### Searching over the biaxial strain in the (001) plane for a wanted in-plane stress in CaHf2O5 (Cmcm)

The question is at what biaxial strain in the (001) plane the in-plane stress of CaHf2O5 (Cmcm) equals 2.016 GPa, give or take 0.400 GPa. Each run is a MACE-MPA-0 calculation in MACE. The choice is limited to -1.5, -0.75, +0.75 and +1.5 %. Settings in between can't be run.

A first run at -0.75 % comes out at -2.096 GPa. The value so far is too low. Since more stretching needs more tensile stress, the next setting to try is +1.5 %. It gives 4.184 GPa. Drawing a straight line through the last two results gives roughly +0.72 %. The nearest setting we can use is +0.75 %, and it gives 2.089 GPa. Close enough to the target of 2.016 GPa. The search ends after three runs.